Calculations with PET-MAD-S 1.6+D3(BJ) in UPET 0.3.1 are used to track down the biaxial strain in the (0001) plane at which the mean nearest-neighbour distance of WSeS (P-3m1) comes to 2.443 Å, allowing a margin of 0.002 Å. Because runs can only be performed at -2, -1, 0, +1 and +2 %, the question comes down to choosing among these settings.

The search begins at +2 %, where the result is 2.466 Å.

So far the result is too high. Physics offers a guide here: stretching a crystal usually moves its atoms apart. Following that hint, the next run uses 0 % and yields 2.450 Å.

On a linear estimate, the target lies at about -0.9 %. The nearest setting that can be used is -1 %, and it gives 2.442 Å.

This is within the tolerance of the target value, so no further runs are needed.

Here is the full set of runs, in the order in which they were performed.

| strain (%) | mean nearest-neighbour distance (Å) |
|---|---|
| 2 | 2.466 |
| 0 | 2.450 |
| -1 | 2.442 |